For AlGa2N3 (P3m1), the pressure that brings the lattice parameter a to 3.095 Å within 0.004 Å was sought through calculations with CHGNet 0.3.0+D3(BJ) in the chgnet package. No settings other than 0, 4, 8, 12 and 16 GPa can be used in the calculations.

The search was begun at 0 GPa, where 3.168 Å was obtained. Because pressure usually shortens the lattice parameters, a value that is too high indicates on which side the next setting should lie. Accordingly, 4 GPa was tried, with a result of 3.148 Å. A straight line through the last two runs reaches the target at about 14.6 GPa. The nearest available setting, 16 GPa, gave 3.095 Å. The target of 3.095 Å was thus met within the tolerance, and no further runs were made.